We look for a minimum direct gap of 0.54 eV, within 0.03 eV, among 11 crystals that contain phosphorus. The candidates are calculated one after the other with rev-vdW-DF2, run in CP2K. Earlier calculations provide a useful starting point. The table lists the volume per atom of every candidate.

```
candidate	volume per atom (Å³)
K2Sn2SbP (P3m1)	33.7
Al2AsP (Pmn2_1)	22.1
Ga2AsP (Pmn2_1)	22.2
B2PN (P3m1)	8.8
Al3SbAsP (Imm2)	24.6
CaZn2P2 (P-3m1)	19.2
CdGeP2 (I-42d)	23.2
BaLiP (P-6m2)	25.2
AlIn2As2P (Imm2)	26.2
Hf2P3I3 (Pm)	30.3
Al3InSbP3 (Pmm2)	24.2
```

In earlier results for crystals that contain phosphorus, crystals with a larger volume per atom mostly show a smaller minimum direct gap. The choice of candidate follows this trend. We begin with CaZn2P2. Its minimum direct gap comes out as 0.94 eV. The value is above the target. We therefore choose AlIn2As2P, which has a larger volume per atom of 26.2 Å³, and obtain 0.28 eV. The last two results define a straight line. It reaches the target at a volume per atom of roughly 23.4 Å³, so we take CdGeP2, with 23.2 Å³. The result is 0.53 eV. The result lies within the tolerance, so we have found the crystal we wanted after three runs.